The target is a density of 3.46 g/cm³, with a tolerance of 0.20 g/cm³, among 12 crystals of space group Fm-3m. Each candidate is calculated separately with PBE in VASP 6.6.1.

The mean atomic mass is already known for every candidate and is listed below.

```
candidate  mean atomic mass (u)
ZrPb2H6                    56.9
Be7Br                      17.9
MgAg2F6                    39.3
CdTeF6                     44.2
Na7W                       43.1
Sc3Pd                      60.3
Au                        197.0
CsEu3                     147.2
TiH4                       10.4
BaAs7                      82.7
Sc7As                      48.7
RbAl3                      41.6
```

For crystals of space group Fm-3m, earlier results link a higher mean atomic mass to a higher density in most cases. This is used to pick the next candidate.

Starting with Sc3Pd, the calculated density is 4.85 g/cm³. The last result lies above the target. Going to a lower mean atomic mass, the choice is RbAl3 with 41.6 u, giving 2.89 g/cm³. A linear estimate from the last two points places the target near a mean atomic mass of 47.0 u. The nearest candidate left is Sc7As (48.7 u), which gives 3.57 g/cm³. That is within the tolerance, so this crystal is the one being looked for.